**Searching crystals of space group Amm2 for a wanted band gap**

The question was which of 10 crystals of space group Amm2 had a band gap of 0.76 eV, within 0.07 eV. We calculated the band gap one candidate at a time, with HSE06 in VASP. The crystal structures had been relaxed with r2SCAN before these calculations. The mean atomic mass was already known for every candidate. It is listed below.

```
candidate    mean atomic mass (u)
Cu3AsSe4                       73
Ca8Bi3AsO2                     75
MgCd3O4                        53
Al2In2As3P                     67
Zr3TiO8                        37
AlAgTe2                        98
AlAgSe2                        73
AlAgS2                         50
AlIn3SbAs2P                    84
B4SbP3                         32
```

Among crystals of space group Amm2, a higher mean atomic mass had mostly gone with a smaller band gap in earlier results. We used this to choose. First came Ca8Bi3AsO2. Its band gap was 1.64 eV. Too high. The next candidate needed a higher mean atomic mass. AlIn3SbAs2P had 84 u and gave 0.72 eV. That result lay within the tolerance. This was the crystal looked for, found after two runs.